Among 12 crystals of four elements, a crystal with an elastic constant C12 of 96 GPa, within 6 GPa, is sought. Candidates are calculated one after another with rigid-ion Morse, using LAMMPS.

For each candidate, the volume per atom has already been calculated. The values are as follows.

| candidate | volume per atom (Å³) |
|---|---|
| BaSr2Ti3O9 (P-3m1) | 12.328 |
| MgSc4ZnO8 (F-43m) | 11.925 |
| BaCaSn2O6 (P4mm) | 13.524 |
| BaSrZr2O6 (I-42m) | 14.520 |
| Sr3ZrTi2O9 (P4/mmm) | 12.938 |
| BaAl2SnO6 (P4/mmm) | 10.749 |
| Ti2MnZnO6 (R3) | 10.781 |
| TiSi2SnO8 (P-4m2) | 21.241 |
| ZnAl2SnO6 (P-6m2) | 10.714 |
| Zr2TiSiO8 (I-4m2) | 11.639 |
| Ba2CaTi3O9 (P-3m1) | 12.365 |
| Ca2SiGeO6 (Fm-3m) | 10.080 |

The choice of the next candidate is guided by earlier results for crystals of four elements, in which a larger volume per atom is mostly accompanied by a lower elastic constant C12. The search starts with BaSr2Ti3O9, for which the calculation gives 105 GPa. The result lies above the target. Moving to a larger volume per atom, the next candidate is Ba2CaTi3O9 (12.365 Å³), which gives 106 GPa. Contrary to the rule of thumb, the calculation for Ba2CaTi3O9 moved the result away from the target. The volume per atom is thus not all that matters, and further candidates are examined. As the value is too high, a candidate with a larger volume per atom is selected, namely Sr3ZrTi2O9, with 12.938 Å³. Its result is 96 GPa. This satisfies the tolerance, so the crystal is the one sought. The search required three runs in total.